The effective hole mass of 11 crystals of three elements is not yet known. One with 0.846 mₑ, within 0.060 mₑ, is wanted. They are calculated one at a time with HSE06 in VASP 6.6.1. Before these calculations, all crystal structures had been relaxed with r2SCAN+rVV10. Earlier calculations provide the band gap of every candidate. The table shows them.

```
candidate  structure  band gap (eV)
Ge3SnO6           R3            3.9
GaB2N3          Amm2            4.5
Ge4TeSe3      P2_1/m            1.1
Sn5PbO8          P-1            2.0
B4PN3           Imm2            2.3
GaBN2           Amm2            3.9
Ga2BN3          Amm2            3.7
B4P3N           Imm2            0.9
SnPb3O6           R3            2.8
Sr3PbO4         I4mm            3.1
Ga5BN6         P-62m            3.1
```

In crystals of three elements, band gap and effective hole mass mostly rise together, according to earlier results. So a larger band gap points to a larger effective hole mass. This guides the choice.

B4P3N goes first and gives 0.340 mₑ. Since this falls short of the target, the search moves to a larger band gap. Sn5PbO8 has 2.0 eV and gives 0.845 mₑ. This crystal meets the target of 0.846 mₑ. The search stops here.